Which share of Cl replaced by Br brings the density of Sn2SbCl (R-3m) to 5.600 g/cm³, within 0.020 g/cm³? MACE-MPA-0 calculations in MACE give the answer. Settings are limited to 0, 25, 50, 75 and 100 %.

At 50 %, the first run gives 5.515 g/cm³. This is below the target. With a single run the direction is unclear, so 25 % is tried next: 5.432 g/cm³. The linear estimate from the last two runs is about 76 %, so the next run is at 75 %, the nearest setting: 5.598 g/cm³. The result is within tolerance, which ends the search after three runs.